Among 8 crystals with the wurtzite structure that contain arsenic, is there one whose density comes to 5.778 g/cm³, within 0.200 g/cm³? The density of each candidate is worked out in turn, using PET-MAD-S 1.6 in UPET.

The candidates and their known values of mean atomic mass are these:

```
candidate  mean atomic mass (u)
GaAs                       72.3
WAs                       129.4
BiAs                      142.0
BAs                        42.9
CdAs                       93.7
InAs                       94.9
TaAs                      127.9
AlAs                       51.0
```

Previous results for crystals with the wurtzite structure that contain arsenic suggest a useful rule: where the mean atomic mass is higher, the density is mostly higher too. The search makes use of this.

First up is BAs: its density comes out at 5.188 g/cm³. To bring the value up, the next choice has a higher mean atomic mass: AlAs, at 51.0 u, giving 3.687 g/cm³. AlAs goes the wrong way, which shows that the mean atomic mass alone does not decide the outcome. The search continues. To bring the value up, the next choice has a higher mean atomic mass: GaAs, at 72.3 u, giving 5.258 g/cm³. The result falls short, pointing to a crystal with a higher mean atomic mass. We take CdAs, at 93.7 u, and obtain 5.768 g/cm³. With that result, the search has found its crystal, after four runs.